# Selection from crystals that contain nitrogen by band gap

Which of 10 crystals that contain nitrogen has a band gap of 1.694 eV, within 0.040 eV? Candidates are calculated one after another with vdW-DF in SIESTA. The calculations were based on structures previously relaxed with PBEsol. The candidates are listed with their known mean atomic mass.

| candidate | structure | mean atomic mass (u) |
|---|---|---|
| MgSiN2 | P3m1 | 20.10 |
| Sc2AlN3 | P-3m1 | 26.49 |
| GaInAsN | P3m1 | 68.37 |
| Ta3Mo3N4 | P4mm | 88.67 |
| ScAlN2 | C2/m | 24.99 |
| ScAlGaN3 | I4mm | 30.61 |
| ScInN2 | P3m1 | 46.95 |
| VN | rock salt | 32.47 |
| Hf2Ti2TaN5 | Imm2 | 70.37 |
| HfTiNbN3 | Imm2 | 60.21 |

The choice is guided by a trend seen in earlier results for crystals that contain nitrogen: as the mean atomic mass rises, the band gap mostly falls.

A band gap of 0.719 eV is obtained for ScInN2, the first candidate. Since the value is too low, MgSiN2 is calculated next for its lower mean atomic mass of 20.10 u. The result is 1.704 eV. The search among the crystals ends here, since this one fulfils the condition.